The biaxial strain in the (0001) plane is varied until the volume per atom of Ru (hcp) equals 13.86 Å³ to within 0.03 Å³. Each run is a calculation with GFN1-xTB in tblite. Calculations are available only at the following settings: -3, -2, -1 and 0 %.

At 0 %, the starting point, the calculation returns 14.07 Å³.

With the value too high, the relation that stretching a crystal usually gives it more volume determines the side on which to continue. The run at −1 % returns 13.85 Å³.

This result is within the tolerance, and the search ends after two runs.